Finding the pressure that sets the lattice parameter a of ZrO2 (fluorite)

At which pressure does the lattice parameter a of ZrO2 (fluorite) reach 5.0889 Å, within 0.0020 Å? We answer this with rigid-ion Morse calculations in LAMMPS. The search is limited to 0, 2, 4 and 6 GPa. Runs at other settings are not possible.

First run: 0 GPa, giving 5.0929 Å. The value so far is too high. Since pressure usually shortens the lattice parameters, the next setting is 2 GPa. It gives 5.0819 Å. Neighbouring settings 0 GPa and 2 GPa bracket the target of 5.0889 Å. Neither result is close enough. The nearer one is 0 GPa, with 5.0929 Å. A straight line between them meets the target at about 0.7 GPa.